To find which of 8 crystals of the NiAs type has a density of 6.656 g/cm³ within 0.300 g/cm³, I calculated the density for one candidate at a time with LDA in VASP. The mean atomic mass of each candidate, known in advance, is listed here.

| candidate | mean atomic mass (u) |
|---|---|
| HfSe | 128.7 |
| TiSe | 63.4 |
| BN | 12.4 |
| SiSn | 73.4 |
| ZrSe | 85.1 |
| CoBi | 134.0 |
| WN | 98.9 |
| NbAs | 83.9 |

Looking at earlier results for crystals of the NiAs type, the ones with a higher mean atomic mass mostly show a higher density, so the mean atomic mass serves as a guide in the choice.

Starting with WN, the result is 16.732 g/cm³.

To bring the value down, the next candidate needs a lower mean atomic mass. That is TiSe, with 63.4 u, which gives 6.521 g/cm³.

So this crystal is the one, found after two runs.